# Screening crystals that contain niobium for a specified mean nearest-neighbour distance

Aim: to find which of 9 crystals that contain niobium has a mean nearest-neighbour distance of 2.1752 Å, within 0.0200 Å. The mean nearest-neighbour distance is calculated with r2SCAN in VASP, one candidate at a time. For each candidate the mean atomic mass is known in advance. The table gives these values.

| candidate | mean atomic mass (u) |
|---|---|
| TaNbW (Amm2) | 152.6 |
| Nb8Ni2SiSn (P422) | 84.0 |
| ZrNbCN (P4/mmm) | 52.5 |
| TiNbWC3 (P3m1) | 60.1 |
| NbFeBi (half-Heusler) | 119.2 |
| CaNbNO2 (P4mm) | 35.8 |
| Hf2NbMoN4 (I-4m2) | 75.2 |
| La3NbO7 (Cmcm) | 56.5 |
| NbTeF2 (P4/mmm) | 64.6 |

Earlier results for crystals that contain niobium show that those with a higher mean atomic mass mostly have a larger mean nearest-neighbour distance. This guides the choice of candidates.

The first candidate is Hf2NbMoN4, and its mean nearest-neighbour distance comes out at 2.1989 Å.

Since the value lies above the target, NbTeF2 is chosen for its lower mean atomic mass of 64.6 u. Its result is 2.2026 Å.

The outcome for NbTeF2 runs counter to the expected tendency. Clearly more than the mean atomic mass matters here. The search is continued. Since the value lies above the target, TiNbWC3 is chosen for its lower mean atomic mass of 60.1 u. Its result is 2.1869 Å.

This crystal meets the target of 2.1752 Å, which concludes the search after three runs.